We search for the uniaxial strain along z that brings the pressure of Nb (bcc) to -0.8 GPa, with a tolerance of 0.2 GPa. Each run uses r2SCAN in the unnamed plane-wave code. Only the settings +0.5, +1, +1.5, +2, +2.5 and +3 % are available for runs.

Starting at +1.5 % gives -2.5 GPa.

The value so far is too low. Since stretching a crystal lowers the pressure in it, the next run uses +0.5 %. It gives -0.9 GPa.

This meets the target of -0.8 GPa within the tolerance, and the search stops.